**Search among crystals that contain vanadium for a target quasiparticle mass enhancement**

Sought: a crystal among 10 crystals that contain vanadium whose quasiparticle mass enhancement is 1.262, within 0.006. The quasiparticle mass enhancement is obtained with PBEsol+DMFT in w2dynamics 1.1.5 on the bands of Quantum ESPRESSO 7.5, for one candidate at a time. The crystal structures had been relaxed with r2SCAN before these calculations. DMFT describes the paramagnet at 600 K. Earlier calculations provide the maximum instantaneous d-shell moment of every candidate. The values are shown below.

| candidate | structure | max. instantaneous moment of a d shell (μB) |
|---|---|---|
| TaV | P4/nmm | 1.914 |
| V2GaC | P6_3/mmc | 1.794 |
| V2AlN | P6_3/mmc | 1.839 |
| Ta2VC3 | P-3m1 | 1.773 |
| VRh12Sb3 | Im-3m | 1.822 |
| VMoC | P2/m | 1.780 |
| VW | Cmmm | 1.842 |
| VAu3O4 | I-42m | 1.521 |
| Ta2Nb2VN5 | P-6m2 | 1.689 |
| VWB4 | Pmmm | 1.813 |

A trend known from earlier results for crystals that contain vanadium was used: a larger maximum instantaneous d-shell moment mostly goes with a larger quasiparticle mass enhancement.

VW is calculated first. A quasiparticle mass enhancement of 1.203 is obtained. Since the value is too low, a candidate with a larger maximum instantaneous d-shell moment is chosen. TaV (1.914 μB) gives 1.260. The target 1.262 is thereby met, so this crystal was taken as the one looked for.